Target minimum direct gap: a search among crystals that contain aluminium

Which of these 11 crystals that contain aluminium has a minimum direct gap of 2.00 eV, to within 0.05 eV? We find out by calculating candidates one after another with B3PW91 in PySCF 2.15.1. The crystal structures had been relaxed beforehand with PBEsol.

Each candidate's mean atomic mass is known beforehand and is listed here.

```
candidate	mean atomic mass (u)
GaAlAs2 (P-4m2)	61.6
AlGaIn2P4 (P3m1)	56.3
Al2InAs3 (P3m1)	65.6
AlInAsP (Cc)	61.9
InAlSb2 (P-4m2)	96.3
AlGa3As3P (Pm)	61.5
AlP (wurtzite)	29.0
Al3AsP2 (I-4m2)	36.3
Al3SbAs2 (P3m1)	58.8
Al2InSb3 (P3m1)	89.0
AlB3P4 (P-43m)	22.9
```

Among crystals that contain aluminium, those with a higher mean atomic mass mostly have a smaller minimum direct gap, judging by earlier results. That shapes which candidate we try. For the first candidate, GaAlAs2, the minimum direct gap is 2.19 eV. Too high. Next is Al2InAs3, whose mean atomic mass is higher at 65.6 u, and it gives 2.02 eV. This crystal fits the requirement, which wraps up the search after two runs.